## Looking through crystals of space group Cmmm for a crystal of the right maximum zone-centre phonon frequency without LO shift

Among 13 crystals of space group Cmmm, the goal is a maximum zone-centre phonon frequency without LO shift of 230.50 cm⁻¹, within 20.00 cm⁻¹. Candidates are calculated individually with PET-MAD-S 1.6 using UPET.

For each candidate we already have the volume per atom from earlier calculations:

```
candidate,volume per atom (Å³)
Al7Ag,15.985
HfSiO4,10.102
TiTa5C6,10.957
Cs3RbF4,25.996
LaSc2F9,19.377
Al3Cu2Ir,13.107
Si4CN3,8.975
NaAsF4,14.069
Nb2Al2CN3,9.933
GaIn3P4,19.884
TaMo,16.764
Hf2W,19.681
NbMo3,16.284
```

Among crystals of space group Cmmm, the earlier results show a trend: a larger volume per atom mostly comes with a lower maximum zone-centre phonon frequency without LO shift. This tells us where to look.

For the first calculation I took GaIn3P4. The result is 303.72 cm⁻¹.

This is too high. Going to a larger volume per atom leads to Cs3RbF4, at 25.996 Å³, which gives 240.12 cm⁻¹.

This crystal matches the target within tolerance, which ends the search.